For GaIn2Sb3 (Cc), the biaxial strain in the (010) plane is varied until the density comes within 0.01 g/cm³ of 5.53 g/cm³. All runs use PET-OMat-S+D3(BJ) in UPET 0.3.1. Runs are available only at -1, -0.5, 0, +0.5 and +1 %.

The search starts at 0 %. The result there is 5.60 g/cm³.

So far the result is too high. Since stretching a crystal usually lowers its density, the search moves to +1 %. The value there is 5.53 g/cm³.

The result meets the target within the tolerance. No further runs are needed.